Finding the share of V replaced by Zn that gives ZrV2 (cubic Laves) the wanted density of states near the Fermi level

For ZrV2 (cubic Laves), the density of states near the Fermi level should come to 1.24 states/eV per atom, within 0.06 states/eV per atom, and the task is to find the share of V replaced by Zn that does this. Calculations are made with PBE in SIESTA. The calculations can be set up at 0, 25, 50 and 75 %, and at no other settings.

I start at 50 %, which gives 1.13 states/eV per atom.

Too low so far. Since a single run gives no direction, a second one follows at 0 %, with 1.86 states/eV per atom.

Between 0 % and 50 % the value passes the target, so 25 % is next. It gives 1.45 states/eV per atom.

The available settings do not allow a result within the tolerance of the target. The two neighbours 25 % and 50 % bracket the target of 1.24 states/eV per atom, but both miss it. The better of them is 50 %, with 1.13 states/eV per atom. Drawing a straight line between their results, the target is reached at about 41 %.